**Searching films with (11-20) faces that contain carbon for a given work function**

The question now is which of 8 films with (11-20) faces that contain carbon has a work function of 4.49 eV, to within 0.04 eV. I calculate the work function with PBEsol in VASP, one candidate at a time. The table below lists the mean nearest-neighbour distance of every candidate, taken from earlier calculations.

| candidate | crystal structure | film | mean nearest-neighbour distance (Å) |
|---|---|---|---|
| TaNbC2(11-20) | R-3m | 7.9 Å | 2.141 |
| TiTaC(11-20) | P3m1 | 4.6 Å | 2.038 |
| SiC2(11-20) | P-3m1 | 7.3 Å | 1.595 |
| Hf2CN(11-20) | R-3m | 8.0 Å | 2.179 |
| Zr2SnC(11-20) | P6_3/mmc | 8.4 Å | 2.410 |
| TiMoC(11-20) | P3m1 | 7.5 Å | 2.042 |
| ZrNbCN(11-20) | R3m | 6.4 Å | 2.105 |
| VSiC2(11-20) | R3m | 9.2 Å | 1.861 |

For films with (11-20) faces that contain carbon, I know from earlier results that the work function mostly falls as the mean nearest-neighbour distance rises. Where I need a smaller work function, I pick a candidate whose mean nearest-neighbour distance is larger.

For SiC2(11-20), the first candidate, I find 4.89 eV. The result is too high. The next candidate should have a larger mean nearest-neighbour distance, so I take VSiC2(11-20), with 1.861 Å, and obtain 4.52 eV. This is close enough to the target of 4.49 eV, so I stop here with this crystal after two runs.